At which share of Al replaced by Ga does the maximum zone-centre vibration frequency of AlP (zinc blende) reach 426.57 cm⁻¹, within 0.50 cm⁻¹? To answer this, we ran PBE calculations in VASP. We only have calculations at 0, 25, 50, 75 and 100 %, so those are the settings to choose from.

The first run, at 25 %, gives 425.10 cm⁻¹. The target is higher than that, but one point isn't enough to know which way to go. A run at 50 % gives 423.45 cm⁻¹. From the last two runs, a linear estimate gives roughly 3 %. The next run is at 0 %, the nearest available, and gives 426.34 cm⁻¹. This is close enough to the target of 426.57 cm⁻¹, and the search ends after three runs.